For Zr2HfO6 (P-3m1), the pressure is sought at which its mean nearest-neighbour distance comes to 2.202 Å, within 0.001 Å, by means of PBE calculations performed with VASP. Calculations are available only at 0, 2, 4 and 8 GPa, so the answer can be given only in terms of these settings.

A first calculation at 4 GPa gives a value of 2.190 Å. The present value is too low. Given that pressure usually brings the atoms closer together, the appropriate step is towards 0 GPa, and the run at that setting returned 2.202 Å. This lies within the tolerance of the target, and the search therefore ends here.